At which biaxial strain in the (0001) plane does the strain normal to the plane of Al3Ni (R-3m) reach -0.6 %, within 0.1 %? We answer this with PBEsol calculations in VASP 6.6.1. The choice is limited to -1.5, -0.75, +0.75 and +1.5 %, the only settings at which runs can be made.

We start at +1.5 % and get -1.2 %. The value is too low. Since a crystal that is stretched in a plane usually gets thinner across it, the next setting to try is -0.75 %, which gives 0.5 %.

A straight line through the last two runs reaches the target at about +0.71 %. The nearest available setting is +0.75 %, which gives -0.6 %. That is close enough to -0.6 %, so we stop.